Which pressure gives Os (hcp) a lattice parameter c of 4.307 Å, within 0.001 Å? Calculations with r2SCAN in the unnamed code settle this. Only 0, 1.5, 3, 4.5 and 6 GPa are available as settings for the runs.

The first run, at 0 GPa, gives 4.320 Å. So far the result is too high. We know that pressure usually shortens the lattice parameters, so the next run uses 1.5 GPa and gives 4.315 Å.

A straight line through the last two runs reaches the target at about 3.9 GPa. The nearest available setting is 4.5 GPa, which gives 4.306 Å. With 4.306 Å at 4.5 GPa, the search ends after three runs.